## Biaxial strain in its plane as a means of setting the minimum direct gap of MoTeSe (single layer)

We seek the biaxial strain in its plane at which the minimum direct gap of MoTeSe (single layer) equals 1.133 eV to within 0.010 eV. The calculations use PBEsol as implemented in VASP 6.6.1. Runs are limited to 0, +1, +2 and +3 %, and no intermediate settings are available.

A first calculation is made at +1 % and gives 1.313 eV. The value exceeds the target. Since one run alone does not indicate the direction, we try 0 % next and obtain 1.410 eV. A straight line through the last two runs reaches the target at about +2.9 %. The nearest available setting is +3 %, which gives 1.137 eV. With this, the target of 1.133 eV is met within the tolerance, and the search stops here.